### Finding the right strain along [100] under uniaxial stress for a chosen transverse strain in Fe2Co3Ni3 (Pmmm)

Calculations with PET-OMat-S, run in UPET, are used here to find the strain along [100] under uniaxial stress that brings the transverse strain of Fe2Co3Ni3 (Pmmm) to -0.880 % within 0.100 %. Not every setting is open to calculation. Runs can be carried out at -2.4, -1.2, +1.2 and +2.4 % only.

Starting at -2.4 %, the calculation gives 1.013 %. It is well established that a crystal that is stretched in one direction usually shrinks across it. Given that the current value is too high, -1.2 % is the natural next choice, and it yields 0.489 %. A linear estimate puts the target at about +1.9 %. With +2.4 % as the closest available setting, the calculation returns -0.899 %. With that, the target of -0.880 % is met within the tolerance after three runs.